**Finding the strain along [001] under uniaxial stress that gives Cu3N (ReO3 type) a chosen volume per atom**

At which strain along [001] under uniaxial stress does Cu3N (ReO3 type) have a volume per atom of 13.27 Å³, within 0.02 Å³? Calculations with PBEsol in Quantum ESPRESSO 7.5 provide the answer. The calculations can only be run at the following settings: -3.6, -2.4, -1.2 and 0 %.

At 0 %, the starting point, the result is 13.34 Å³. Our current result is too high. We know from physics that stretching a crystal usually gives it more volume. This points to −1.2 % as the next setting, and the calculation gives 13.22 Å³. The search therefore ends without a setting that reaches the target within the tolerance. The results for −1.2 % and 0 %, which sit next to each other in the range, bracket the target of 13.27 Å³, but both lie outside the tolerance. The best we can report is −1.2 %, with 13.22 Å³, and a linear interpolation places the target at roughly −0.7 %.